Calculations with PBE in GPAW are used to track down the thickness of a film with (10-10) faces at which the mean nearest-neighbour distance of Al6CuPt2 (P-3m1) comes to 2.498 Å, allowing a margin of 0.003 Å. Because runs can only be performed at 3.6, 7.2, 10.8 and 14.3 Å, the question comes down to choosing among these settings.

At 7.2 Å, the opening run comes out at 2.477 Å.

This result is below the target, and one run alone cannot show which way the setting should move, so the next run is made at 10.8 Å, giving 2.498 Å. That is within the tolerance, so the search ends there, after two runs.